A value of the share of Sc replaced by Al is sought for which ScRu (CsCl type) has a lattice parameter c of 5.42 Å, within 0.02 Å. The lattice parameter c is calculated with PBE using VASP. No settings other than 0, 33.3, 66.7 and 100 % are available for runs.

The search is begun at 66.7 %, where 5.30 Å is found.

Too low a value is obtained, and with one run alone the direction cannot be judged. A second run at 33.3 % gives 5.42 Å.

The tolerance is met, and no further runs are needed. In all, two runs were made.